Goal: a minimum direct gap of 2.785 eV for K3TaNb2O9 (Amm2), within 0.040 eV, set by biaxial strain in the (100) plane. All runs are PBEsol calculations in SIESTA. Geometries come from an earlier relaxation with r2SCAN. Only the following settings are available for runs: 0, +1.5, +3 and +4.5 %.

A first calculation at +1.5 % yields 2.525 eV.
This is too low, and one run does not show which direction raises it. A second run at +4.5 % gives 2.988 eV.
From a straight line through the last two points, the target lies near +3.2 %. At +3 %, the nearest setting, the result is 2.763 eV.
That meets the target within the tolerance. The search stops here after three runs.